**Screening crystals of space group P2_1/m for a target minimum direct gap**

Using r2SCAN in VASP 6.6.1, I went through 12 crystals of space group P2_1/m one at a time to find one with a minimum direct gap of 0.87 eV, allowing 0.10 eV. The geometries came from an earlier relaxation with rev-vdW-DF2. The mean atomic mass of each candidate was already known and is listed below.

```
candidate,mean atomic mass (u)
SnPbO2,89.48
MoO3,35.99
WMoO6,46.97
CdSnO2,65.78
Pb3SO6,74.97
PbSeO3,66.83
HfPtSe4,114.91
PtSnSe4,104.95
ZrPtSe4,100.36
SrSnO2,59.58
Ge2SeS,64.07
GeSnSeS,75.59
```

I relied on a trend seen in earlier results for crystals of space group P2_1/m: a higher mean atomic mass mostly came with a smaller minimum direct gap. My first pick was Pb3SO6, with a result of 3.29 eV. Too high, so I moved to a higher mean atomic mass and tried HfPtSe4, whose mean atomic mass is 114.91 u. The result was 0.83 eV. Since that was close enough to 0.87 eV, this crystal was the one sought.